The aim was to find the pressure at which the lattice parameter b of WMo3Se2S6 (Cm) reached 3.153 Å, within 0.002 Å. Calculations with r2SCAN+D3(BJ) in VASP were used to answer this. Calculations could be carried out only at 0, 2, 4 and 6 GPa.

The search began at 0 GPa, which gave 3.201 Å. The current value was too high, and pressure usually shortens the lattice parameters. Accordingly, 2 GPa was chosen as the next setting. Its run gave 3.184 Å. The last two runs, joined by a straight line, pointed to about 5.6 GPa. At 6 GPa, the closest available setting, the result was 3.153 Å. With the result within the tolerance around the target of 3.153 Å, the search was complete after three runs.